Problem: which of 11 crystals that contain selenium has a volume per atom of 16.796 Å³, within 0.300 Å³? I calculate the volume per atom with r2SCAN in GPAW 26.7.0, one candidate at a time.

The table lists the mean atomic mass, which I already have for all candidates.

```
candidate     structure  mean atomic mass (u)
Pb2TeSe            Pmma                 155.2
Zn2TeSe            P3m1                  84.3
AgTe2Se          I4/mmm                 110.5
Ge5Se4S            Immm                  71.1
MgSe        zinc blende                  51.6
Zn3HgSe2S2         P3m1                  77.3
GaSe             I4/mcm                  74.3
Li4SeS           P4/mmm                  23.1
Na4SeS           P4/mmm                  33.8
Sn4Te2SeS            Pm                 105.1
LiInSe2           P-4m2                  69.9
```

Earlier results for crystals that contain selenium show that those with a higher mean atomic mass mostly have a larger volume per atom. I use this to choose the next candidate.

First I calculate GaSe: 23.579 Å³. To bring the value down I need a lower mean atomic mass, so I calculate Li4SeS (23.1 u) and find 16.792 Å³. This crystal meets the requirement, and the search ends.